# Strain along [010] under uniaxial stress as a control parameter for the uniaxial stress of TeH3CCl3 (P2_1/c)

The question addressed here is at which strain along [010] under uniaxial stress the uniaxial stress of TeH3CCl3 (P2_1/c) reaches 0.074 GPa, within 0.020 GPa. It is answered by r2SCAN+D3(BJ) calculations in VASP 6.6.1. Only the settings -2, -1, +1 and +2 % are accessible to the calculations.

At -1 %, the first calculation yields -0.047 GPa. The current value is too low. It is known that more stretching needs more tensile stress. The search therefore moves to +2 %, which yields 0.152 GPa. A straight line through the last two runs reaches the target at about +0.8 %. The nearest available setting, +1 %, gives 0.070 GPa. The result is within the tolerance, so the search is complete after three runs.